Screening of crystals that contain copper for a target volume per atom

The task is to find which of 11 crystals that contain copper has a volume per atom of 15.63 Å³, within 0.40 Å³. Single-candidate runs with SevenNet-0 in SevenNet 0.13.0 are used.

The following table gives the mean atomic mass, known beforehand, for every candidate.

```
candidate    structure  mean atomic mass (u)
Cs2CuAsCl6       Fm-3m                  61.7
MnCoNi5Cu         Pmmm                  58.9
Cu6AsPO8           P23                  38.4
Cu2HgSnS4          I-4                  71.8
Al2Cu           I4/mcm                  39.2
YCuO2             R-3m                  46.1
CsVCuN2          P-4m2                  55.1
Cu2BrCl         Pmc2_1                  60.6
Zn3Cu2O5           R3m                  40.3
Al2NiCu             Cm                  44.1
Cu7Ag2Sn2Bi       P3m1                  92.2
```

Earlier results for crystals that contain copper show that those with a higher mean atomic mass mostly have a larger volume per atom. This guides the choice of candidates.

First, Al2Cu is calculated, giving 14.78 Å³.

This is too low, so a crystal with a higher mean atomic mass is next: Zn3Cu2O5, with a mean atomic mass of 40.3 u. It gives 12.12 Å³.

The rule fails for Zn3Cu2O5, whose result is further from the target. The mean atomic mass is not all that counts. Since the result falls short of the target, the search turns to CsVCuN2, whose mean atomic mass is higher, at 55.1 u. Its result is 17.02 Å³.

A straight line through the last two results puts the target at a mean atomic mass of about 50.9 u. Of the remaining candidates, YCuO2 comes nearest (46.1 u). It gives 15.76 Å³.

With a deviation from 15.63 Å³ inside the tolerance, this crystal is the one sought.